Find the biaxial strain in the (0001) plane for which the density of AlAgO2 (P6_3/mmc) is 5.94 g/cm³, to within 0.02 g/cm³. The density comes from SevenNet-l3i5+D3(BJ) calculations in SevenNet. The available settings are 0, +1.5, +3 and +4.5 %. There are no runs at any other setting.

The first calculation, at 0 %, yields 6.23 g/cm³. Current value: too high. The physics says that stretching a crystal usually lowers its density, so the next setting is +1.5 %, and it yields 6.08 g/cm³. A straight line through the last two runs reaches the target at about +2.9 %. The nearest available setting is +3 %, which gives 5.93 g/cm³. Inside the tolerance. The search finishes after three runs.